The task is to pick, from 14 crystals of four elements, the one whose longitudinal speed of sound is 8.414 km/s within 0.100 km/s. We work through the candidates one by one, using PET-OMat-S in UPET. From earlier calculations, we already know the volume per atom of each candidate. They are listed here.

| candidate | volume per atom (Å³) |
|---|---|
| MnNi4Pd2Pt (P4mm) | 12.93 |
| MnFe3Co2Pd2 (P4mm) | 12.90 |
| Cd3HgTe2Se2 (P3m1) | 33.18 |
| Zr2ZnInNi (Cmmm) | 18.43 |
| Al2InSb2As (P3m1) | 29.96 |
| CoNiPtSi6 (Imm2) | 14.03 |
| TaCo3Ni3Mo (Pm) | 11.86 |
| Cu2GeSe2S (Cmc2_1) | 21.04 |
| Cd6TeSe3S2 (P2) | 26.25 |
| Ni7PtSi3Ge (Pm) | 11.78 |
| TiTaPb2O6 (Pmm2) | 13.21 |
| Co2NiRuSi8 (C2/m) | 13.60 |
| ZrHf2TiN4 (Cm) | 11.34 |
| TiMnAl2O6 (R3) | 9.92 |

When we look at earlier results for crystals of four elements, a larger volume per atom tends to go with a lower longitudinal speed of sound. That gives us a sensible way to choose. Our first calculation is for TiTaPb2O6, with a result of 5.162 km/s. To bring the value up toward the target, we try TiMnAl2O6, with a smaller volume per atom of 9.92 Å³. The result is 8.433 km/s. This lies within the tolerance, so the search ends with this crystal.